## Picking a crystal by its bulk modulus from crystals that contain lithium

We search 13 crystals that contain lithium for one with a bulk modulus of 116.76 GPa, allowing 6.00 GPa either way. Each candidate is calculated on its own, with PET-OMat-S in UPET. Each candidate's volume per atom is known from earlier calculations, as shown in this table:

```
candidate,volume per atom (Å³)
LiTaO3 (cubic perovskite),12.42
Li2Sc2Sn (P4/mbm),20.18
LiFePd2O4 (C2/m),11.28
LiGaTeS (Aem2),25.48
NaLi6Sc (R-3m),22.15
Li2TaAsO6 (P4/m),10.51
Ba2SrCaLi4Bi4 (C2/m),30.81
BaSrLi2Bi2 (P-3m1),31.87
Li4In2CoPd (R3m),15.59
Li3InCo2O6 (C2/m),9.23
NaLiCo2O4 (C2/m),8.95
KNaLi2Se2 (P4mm),22.96
Li4YNbN4 (P2/m),10.46
```

To choose well, we use what earlier results show for crystals that contain lithium, namely that a larger volume per atom mostly comes with a lower bulk modulus.

1. For NaLiCo2O4, the first one we try, the bulk modulus is 136.69 GPa.
2. Since the result is too high, the next candidate should have a larger volume per atom. We take LiFePd2O4 (11.28 Å³) and get 105.12 GPa.
3. The linear estimate from the last two results is a volume per atom of about 10.42 Å³. Among those left, Li4YNbN4 is nearest at 10.46 Å³, and its result is 117.62 GPa.

This is the one we were after, with the target of 116.76 GPa met, and the search ends after three runs.